**Searching crystals of space group P-42m for a target estimated Vickers hardness**

Among 8 crystals of space group P-42m, the aim is to find one whose estimated Vickers hardness equals 3.9 GPa to within 0.2 GPa. Candidates are calculated one after another with MACE-MPA-0 in MACE. The formation energy of the candidates, as obtained in earlier calculations, is summarised in the following table.

```
candidate   formation energy (eV/atom)
AlGaB2As4                       -0.015
AlGaIn2N4                       -0.425
Si6SnC                           0.245
Si6GeSn                          0.075
AlGaIn2P4                       -0.366
AlGaIn2Sb4                      -0.137
AlGaB2N4                        -0.793
AlGaIn2As4                      -0.311
```

Within crystals of space group P-42m, earlier results link a higher formation energy to a smaller value of estimated Vickers hardness in most cases. The candidates are chosen accordingly.

Starting with AlGaB2As4, the estimated Vickers hardness is found to be 5.9 GPa. To bring the value down, the next candidate is Si6GeSn, with a higher formation energy of 0.075 eV/atom. Its result is 5.8 GPa. The result lies above the target. The search therefore moves to Si6SnC, whose formation energy is higher at 0.245 eV/atom, and obtains 3.9 GPa. This crystal matches the target 3.9 GPa, so the search stops here after three runs.